The task is to find, among 16 crystals of space group P3m1, a crystal with a formation energy of -0.7032 eV/atom, give or take 0.0900 eV/atom. Calculations with PBEsol, carried out in the unnamed plane-wave code, are made for one candidate after another.

The following table gives the known mean atomic mass of each candidate.

```
candidate   mean atomic mass (u)
Sc2GaB3Sb6                  76.9
Co3Ni4Si4                   47.6
Ag2RhIr                    127.7
Cd6SeS5                     76.1
Si2GeSnO8                   31.3
YAlAsN                      51.2
Zn3PbS4                     66.4
LaLuY2O6                    58.8
InAgS2                      71.7
HfSi5Ge2C4                  42.7
Al2SbAs                     62.7
InNiCu                      79.0
MgZn2O3                     33.8
ZrHf3Mn8                    88.8
Si5Ge5Sn2                   61.7
YScIn4As5N                  81.8
```

Earlier results for crystals of space group P3m1 show that those with a higher mean atomic mass mostly have a higher formation energy as well. This trend guides the choice of which candidate to try next. Our first calculation is for InNiCu, and it returns a formation energy of 0.1890 eV/atom. That result is too high, so a crystal with a lower mean atomic mass comes next: LaLuY2O6, whose mean atomic mass is 58.8 u. It gives -3.5229 eV/atom. If the last two results are joined by a straight line, the target falls at a mean atomic mass of about 74.1 u. The nearest candidate still available is Cd6SeS5, at 76.1 u, with a result of -0.6283 eV/atom. This crystal is therefore the one the search was looking for.